Finding the biaxial strain in the (10-10) plane at which Li2Mg3Au (P-3m1) reaches a target in-plane stress

This section seeks the biaxial strain in the (10-10) plane that brings the in-plane stress of Li2Mg3Au (P-3m1) to -1.3 GPa, within 0.1 GPa. The calculations are done with PET-OMat-S in UPET. Within this work, runs are possible at -1.5, -0.75, +0.75 and +1.5 % and at no other settings.

At -0.75 %, the first run yields -0.7 GPa. It is known that more stretching needs more tensile stress. With the present value too high, the next run therefore uses -1.5 %, which yields -1.3 GPa. With this value inside the tolerance, the search is complete after two runs.